We seek, among 9 crystals of four elements, a crystal whose formation energy is -0.773 eV/atom to within 0.060 eV/atom. Each candidate is calculated in turn using PBE in VASP 6.6.1. The candidates and their known mean atomic masses:

| candidate | structure | mean atomic mass (u) |
|---|---|---|
| AlInB2As4 | R3m | 58 |
| Zr3Ti3CrN7 | Cm | 41 |
| CoIrW3Mo3 | R3 | 136 |
| NaAsTeS | Pmm2 | 64 |
| MnRuSi2Ge2 | Cmce | 60 |
| BaSc2TiO6 | R32 | 37 |
| K2CdSiSe4 | I-4 | 67 |
| MgHfOs2C4 | P4mm | 79 |
| SnSb2Te2S2 | I-4m2 | 97 |

For crystals of four elements, earlier results indicate that the formation energy is mostly higher where the mean atomic mass is higher. The choice of candidates follows this trend. Start with AlInB2As4. The result is 0.115 eV/atom. This result is too high. A crystal with a lower mean atomic mass is tried next. That is BaSc2TiO6, with a mean atomic mass of 37 u. It gives -3.037 eV/atom. The result falls short of the target. We therefore choose Zr3Ti3CrN7, whose mean atomic mass is higher (41 u), and obtain -1.502 eV/atom. After three runs, the interval for mean atomic mass has narrowed to 41 u to 58 u. This follows from the results and from the rule used to choose each candidate. Since no untried candidate lies in the interval, no further run is made. The closest value found was -1.502 eV/atom, obtained for Zr3Ti3CrN7.